Searching among crystals of space group Pm for a chosen mean nearest-neighbour distance

This study searches among 14 crystals of space group Pm for one with a mean nearest-neighbour distance of 2.45 Å, to within 0.04 Å, calculating candidates one by one with MACE-MPA-0 in MACE 0.3.16.

The table below gives the known mean atomic mass of every candidate.

```
candidate,mean atomic mass (u)
ZrSi2GeO8,29
Ni2PdRuSi2Ge2,66
AlGa7As8,70
LuYAl2O6,41
Mg3Zn5Te8,89
NiPdIr2Ge4,105
Si3Sn3N8,39
ZrNi3Si3Ge,53
Zr2HfPb3O9,75
Mg3Cd2Hg5TeSeS8,88
Pb2TeS,144
Fe2NiPdB4,40
Pb2TeSe,155
SiGeSn4N8,49
```

In earlier results for crystals of space group Pm, candidates with a higher mean atomic mass have mostly had a larger mean nearest-neighbour distance. This is used here to narrow the choice. Starting with Ni2PdRuSi2Ge2, we obtain 2.38 Å. To raise the value toward the target, we move to a higher mean atomic mass with Zr2HfPb3O9, whose mean atomic mass is 75 u. Its result is 2.12 Å. Against the rule of thumb, Zr2HfPb3O9 gave a value further from the target. The mean atomic mass alone does not decide the outcome, and the search goes on. To raise the value toward the target, we move to a higher mean atomic mass with NiPdIr2Ge4, whose mean atomic mass is 105 u. Its result is 2.46 Å. The result falls within the tolerance, so this crystal is the one sought, found after three runs.